Calculations with PBEsol in VASP were run to find the biaxial strain in the (001) plane that brings the effective electron mass of NbVO5 (Cm) to 1.47 mₑ, within 0.02 mₑ. For this search, the permitted settings are -3.6, -2.4, -1.2 and 0 % and no others.

Starting at −3.6 %, the calculation yields 1.68 mₑ. A value that is too high, from a first run at an extreme setting, leaves settings on one side only. Next in line was −1.2 %, which gave 1.35 mₑ.

According to a straight line through the last two runs, about −2.1 % should meet the target. The run at −2.4 %, the closest setting, gives 1.48 mₑ. That is close enough to 1.47 mₑ, so the search stops after three runs.